Which share of Pb replaced by Ge puts the lattice parameter a of Pb4TeSe2S (single layer) where I want it

Using SevenNet-l3i5 in SevenNet, I vary the share of Pb replaced by Ge until the lattice parameter a of Pb4TeSe2S (single layer) is 4.0602 Å to within 0.0060 Å. Runs are possible at 0, 25, 50, 75 and 100 % and at no other setting.

At 25 % the result is 4.3510 Å. Above target. One run is not enough to choose a direction, so next is 75 %, giving 4.0618 Å. Good enough: the result is within tolerance, and I made two runs in total.